## Search among crystals of space group P3m1 that contain selenium for a target effective hole mass

The task is to pick out, from 13 crystals of space group P3m1 that contain selenium, a crystal whose effective hole mass is 0.296 mₑ within 0.010 mₑ. Candidates are run one after another with LDA in VASP.

Band gap for each candidate, from earlier calculations:

| candidate | band gap (eV) |
|---|---|
| MgZn5Se6 | 1.38 |
| BeCdSeS | 1.82 |
| Zn4SeS3 | 1.59 |
| Mg3ZnSe4 | 1.87 |
| Ga3InSe3S | 0.77 |
| Ga4TeSe2S | 0.53 |
| MgPbTeSe | 0.80 |
| Ga4In4Se7S | 0.39 |
| Cd6SeS5 | 0.63 |
| Mo2Se3S | 0.64 |
| MgZn2Se3 | 1.47 |
| Mg3Zn2CdSe6 | 1.21 |
| GaIn3Se3S | 0.41 |

Past results for crystals of space group P3m1 that contain selenium: where the band gap is larger, the effective hole mass is mostly larger too. Choosing candidates on that basis.

1. For BeCdSeS, taken first, the calculated effective hole mass is 0.446 mₑ.
2. Result above target. Next candidate MgZn5Se6, whose band gap of 1.38 eV is smaller. It gives 0.289 mₑ.

This crystal meets the target of 0.296 mₑ. Search ended after two runs.